# Finding the thickness of a film with (110) faces at which MoSiGe (I4mm) reaches a given density of states near the Fermi level

At what thickness of a film with (110) faces does the density of states near the Fermi level of MoSiGe (I4mm) reach 0.732 states/eV per atom, to within 0.008 states/eV per atom? We answer this with calculations using PBE in VASP 6.6.1. We start from structures that had already been relaxed with PBEsol. We are restricted to the settings 4.6, 6.9, 9.2 and 11.5 Å, and no other runs can be performed.

A first calculation at 6.9 Å yields 0.709 states/eV per atom.

That lies too low, but with only one result we cannot yet tell which way to move. A second run at 9.2 Å gives 0.546 states/eV per atom.

That moved away from the target, so the next run is at 4.6 Å, on the opposite side, and yields 0.730 states/eV per atom.

That is close enough to 0.732 states/eV per atom to meet the tolerance, and the search is therefore finished.

The runs discussed so far are gathered here, listed in the order in which they were performed.

\begin{tabular}{lr}
\hline
thickness (Å) & DOS within 0.2 eV of the Fermi level (states/eV per atom) \\
\hline
6.9 & 0.709 \\
9.2 & 0.546 \\
4.6 & 0.730 \\
\hline
\end{tabular}